**Finding the thickness of a film with (110) faces that gives NbC (rock salt) a chosen mean nearest-neighbour distance**

The mean nearest-neighbour distance of NbC (rock salt) is to be brought to 2.145 Å, within 0.003 Å, by choosing the thickness of a film with (110) faces. PBEsol calculations in VASP 6.6.1 are used. The possible settings are 6.3, 7.9, 9.4 and 11 Å. Values between them were not calculated.

The first run, at 11 Å, gives 2.170 Å.

A result that is too high at an extreme setting leaves settings on one side only. The search therefore continued with 7.9 Å. This run gave 2.146 Å. This is close enough to the target. The search took two runs in all.